**Setting the density of TiNbAl2Ru4 (R-3m) through adjustment of the biaxial strain in the (0001) plane**

The aim is to find the biaxial strain in the (0001) plane at which the density of TiNbAl2Ru4 (R-3m) reaches 8.484 g/cm³, to within 0.010 g/cm³. This is answered with PET-OMat-S calculations in UPET. The set of permitted settings is limited to -1, -0.5, 0, +0.5 and +1 %, and any run must use one of these.

A first calculation at 0 % returns 8.575 g/cm³.
The value so far is too high. Since stretching a crystal usually lowers its density, the next setting lies on the side this indicates, and +1 % gives 8.478 g/cm³.
This falls within tolerance, so the search is complete after two runs.